Which of 13 crystals of space group Imma that contain oxygen has a density of 6.311 g/cm³, within 0.100 g/cm³? I calculate the density with MACE-MPA-0 in MACE 0.3.16, one candidate at a time. The following list shows the mean atomic mass of all candidates, which is available before the search begins.

| candidate | mean atomic mass (u) |
|---|---|
| WMoO6 | 47.0 |
| BaHfTi2O7 | 47.6 |
| Cd3SiO | 76.3 |
| SnSO | 55.6 |
| Mg2ZrO4 | 29.1 |
| PdPbO2 | 86.4 |
| LaLuZr2O7 | 55.3 |
| ScAlO3 | 24.0 |
| BaZrO3 | 55.3 |
| LuYZr2O7 | 50.8 |
| CrCu2O4 | 34.7 |
| InCuSnO4 | 51.6 |
| TaNbO5 | 50.6 |

Within crystals of space group Imma that contain oxygen, the earlier data show that a higher mean atomic mass usually means a higher density. This guides which crystal I look at next.

I begin the search with LaLuZr2O7 and obtain a density of 6.628 g/cm³. Too high, so the next candidate should have a lower mean atomic mass. I pick LuYZr2O7, with 50.8 u, which gives 6.343 g/cm³. This candidate is the one I wanted, found after two runs.